**A target band gap among crystals that contain aluminium**

The aim of this search is to find which of 8 crystals that contain aluminium has a band gap of 0.299 eV, within 0.060 eV. The band gap is calculated with PBEsol+D3 in GPAW 26.7.0 for one candidate at a time. The crystal structures used here had been relaxed beforehand with PBE. The known values of the mean atomic mass for the candidates are collected in the following table.

```
candidate          mean atomic mass (u)
Mg2Al3GaO8 (C2/m)                  23.4
Al2Cu (C2/m)                       39.2
AlInP2 (P-4m2)                     50.9
Al2Ga2P3N (Cm)                     37.5
GaAlAs2 (P3m1)                     61.6
AlIn3P2N2 (Amm2)                   57.7
Al4Sb3P (Amm2)                     63.0
Al2GaInCd2O8 (Pm)                  42.2
```

Earlier results suggest a useful rule for crystals that contain aluminium: where the mean atomic mass is higher, the band gap is mostly smaller. The search followed this rule in choosing candidates. The search begins with AlInP2, for which the calculation gives 1.507 eV. Since the result lies above the target, the next candidate should have a higher mean atomic mass. This is Al4Sb3P, with 63.0 u, and its calculation gives 0.282 eV. With this result the search is complete: this crystal is the one that was looked for, and it took two runs to find it.